The question is which of 12 crystals of space group P3m1 has a Debye temperature within 20.00 K of 650.24 K. PBEsol calculations in VASP 6.6.1 are done for one candidate at a time. Known values of mean atomic mass for each candidate are given in the table.

```
candidate    mean atomic mass (u)
SrMg2AsP                     48.4
MgGeSnS3                     52.0
Al2BSbP2                     41.4
HfWC                        124.8
In2AuPd2                    127.9
Zn2Cd4Se3S3                  76.1
Ga2InAs3                     79.8
Mg2ZnCdTe4                   92.1
AlCuAgIr                     97.7
Al4PN3                       22.6
MgCd2Te2Se                   97.2
Mg3Cd3SeS5                   54.1
```

Among crystals of space group P3m1, a higher mean atomic mass has mostly gone together with a lower Debye temperature in earlier results, and the choice was made accordingly.

SrMg2AsP is calculated first. Its Debye temperature is 392.55 K.

The result is too low, so a crystal with a lower mean atomic mass is chosen next: Al4PN3, with 22.6 u. It gives 701.47 K.

Too high a value calls for a higher mean atomic mass. The next candidate, Al2BSbP2 with 41.4 u, gives 477.76 K.

Based on the results and the rule used to guide the search, the crystal sought should have a mean atomic mass between 22.6 u and 41.4 u. None of the remaining candidates falls within these limits, so the search was stopped. The nearest value came from Al4PN3 (701.47 K).